Among 8 crystals with the zinc-blende structure, a crystal with a minimum direct gap of 4.706 eV ± 0.200 eV is sought. Candidates are calculated one by one with TPSS in Quantum ESPRESSO 7.5. Structures: relaxed with PBEsol prior to the calculations reported here.

The mean atomic mass of each candidate is already known:

```
candidate  mean atomic mass (u)
BP                         20.9
MgO                        20.2
BeO                        12.5
SiC                        20.0
CdS                        72.2
MgS                        28.2
BN                         12.4
LiBr                       43.4
```

The selection uses a trend seen in earlier results for crystals with the zinc-blende structure: a higher mean atomic mass mostly comes with a smaller minimum direct gap.

1. First, MgS is calculated, giving 3.701 eV.
2. The result is too low. MgO, with a lower mean atomic mass of 20.2 u, follows and gives 3.751 eV.
3. Below target, so the next choice is BeO, with a lower mean atomic mass of 12.5 u. It yields 7.692 eV.
4. A straight line through the last two results puts the target at a mean atomic mass of about 18.3 u. Of the remaining candidates, SiC comes nearest (20.0 u). It gives 4.618 eV.

This meets the target within the tolerance, and the search among the crystals ends here.